Setting the lattice parameter b of Al4GaSb5 (Imm2) by varying the share of Al replaced by In

Calculations with r2SCAN in VASP are used to find the share of Al replaced by In at which the lattice parameter b of Al4GaSb5 (Imm2) equals 21.8412 Å within 0.0500 Å. The choice is limited to 0, 25, 50, 75 and 100 %, since calculations are possible at these settings and at no others.

First, 75 %: the run gives 22.5881 Å. That lies above the target. To find the direction, a second run is made at 100 %, and it gives 22.8950 Å. The last two runs, joined by a straight line, point to about 14 %. At 25 %, the nearest available setting, the result is 22.0748 Å. Drawing a straight line through the last two results puts the target near 4 %. The run at 0 %, the nearest setting, gives 21.8313 Å. The target is met at 0 %, with 21.8313 Å. That took four runs.

For reference, the runs described so far are listed below in the order of their execution.

```
share replaced (%)    b (Å)
75                  22.5881
100                 22.8950
25                  22.0748
0                   21.8313
```